To find the share of Sn replaced by Sb at which MgCuSn (half-Heusler) has a density of states near the Fermi level of 0.255 states/eV per atom (within 0.003 states/eV per atom), I ran PBEsol calculations in ABINIT. Only 0, 25, 50, 75 and 100 % are available as settings for the runs.

At 100 %, the first calculation gives 0.134 states/eV per atom. The first result, taken at the outermost setting, was under the target. The search can only move one way from there, so 75 % followed, giving 0.234 states/eV per atom.

That moved toward the target without reaching it, so the next run is at 25 %. It gives 0.262 states/eV per atom. The target lies between the results at 25 % and 75 %, so the next run is at 50 %, between the two. It gives 0.255 states/eV per atom. That result is within the tolerance of the target, which ends the search.